Screening crystals that contain sulfur for a prescribed density

Which of the 11 crystals that contain sulfur has a density of 6.17 g/cm³? A result within 0.07 g/cm³ is accepted, and the density is obtained for each candidate separately from optB88-vdW calculations in SIESTA 5.4.2. The mean atomic mass of each candidate is already known and is listed below.

| candidate | structure | mean atomic mass (u) |
|---|---|---|
| Cd6Se5S | R3 | 91.78 |
| Zn4Se3S | Pm-3m | 66.31 |
| Mn2CdHgS4 | P3m1 | 68.89 |
| Cd4Se3S | Pmm2 | 89.83 |
| AgGaS2 | I-42d | 60.43 |
| Ni2TeS | Cm | 69.26 |
| CdAg2HgAs2S6 | P1 | 72.58 |
| CdS | WC type | 72.23 |
| Cu3SbS4 | I-42m | 55.08 |
| Ga2Ge2S5 | P-3m1 | 49.45 |
| LiLu4ScS8 | F-43m | 72.02 |

For crystals that contain sulfur, earlier results indicate that the density is mostly higher where the mean atomic mass is higher. This trend is used in choosing the next candidate. Ga2Ge2S5 is calculated first. The result is 4.10 g/cm³. A value below the target calls for a crystal with a higher mean atomic mass. The choice falls on Cd4Se3S (89.83 u), which yields 6.21 g/cm³. The search is concluded here, as this crystal gives the required value.